# Finding the biaxial strain in its plane that gives ZrPtSn2Se8 (single layer) a chosen electron affinity

Calculations with PBE0@PBE, run in GPAW, can tell us at which biaxial strain in its plane the electron affinity of ZrPtSn2Se8 (single layer) comes to 4.974 eV, within a tolerance of 0.006 eV. Before these calculations, each structure was relaxed with another method, PBEsol. Only the following settings can be computed: 0, +0.75, +1.5 and +2.25 %.

The first run, at +2.25 %, gives 5.100 eV. The first run already used a setting at one end of the available range, and its result came out too high. That leaves only settings on one side to try, so the next run uses +1.5 %. It gives 5.059 eV.

If the result changed in a straight line, the target would lie at about −0.05 %. The run at 0 %, the nearest available setting, gives 4.973 eV. That result lies within the tolerance, and the search ends here, after three runs.